The aim was an energy above the undeformed crystal of 20 meV/atom for BAs (zinc blende), with a tolerance of 2 meV/atom, reached by varying the isotropic strain. All runs were done in the unnamed code at the r2SCAN level. Runs were available for +0.5, +1, +1.5, +2, +2.5 and +3 %, and only for these.

At +3 %, the starting point, the result was 44 meV/atom. The value so far was too high. Because the energy rises as the crystal is deformed further, the next run used +1.5 %, which gave 12 meV/atom. The target lay between the results at +1.5 % and +3 %, so +2.5 %, between them, was run next. It gave 31 meV/atom. The runs at +1.5 % and +2.5 % fell on opposite sides of the target. A run at +2 %, in between, gave 20 meV/atom. The search ended here, since the result was within the tolerance.